At what biaxial strain in the (001) plane does the mean nearest-neighbour distance of Ga3InAs2P2 (Pmm2) come to 2.429 Å, within 0.001 Å? To answer this, we ran calculations with PBEsol in VASP 6.6.1 at a sequence of settings. Our runs are restricted to -0.5, 0, +0.5 and +1 %, which means any answer must come from among these points.

We began at 0 % and obtained 2.424 Å. Since stretching a crystal usually moves its atoms apart, and the value found so far was too low, the search shifted to +1 %, where the result was 2.433 Å. Drawing a straight line through the two most recent results puts the target near +0.56 %. We therefore chose +0.5 %, which is as close as the settings allow, and found 2.428 Å. That is close enough to the target of 2.429 Å, and no further runs were needed.